The aim is to locate the biaxial strain in the (001) plane for which the density of states near the Fermi level of TiRh (P4/mmm) comes to 1.20 states/eV per atom within 0.01 states/eV per atom, using PBEsol in SIESTA. Keep in mind that the available settings are limited to -2, -1, 0, +1 and +2 %.

The first run, at 0 %, gives 1.24 states/eV per atom.

The result lies above the target, and a second run at -2 % is needed to see which way the value moves. It comes out at 1.17 states/eV per atom.

Drawing a straight line through the two most recent points puts the target near -1.1 %, so the next run is at -1 %, the closest setting available, and it yields 1.20 states/eV per atom.

That meets the target within the tolerance, so we can stop here.

All of the runs mentioned so far are collected below, in the order in which they were made.

```
strain (%)  DOS within 0.2 eV of the Fermi level (states/eV per atom)
0                                                                1.24
-2                                                               1.17
-1                                                               1.20
```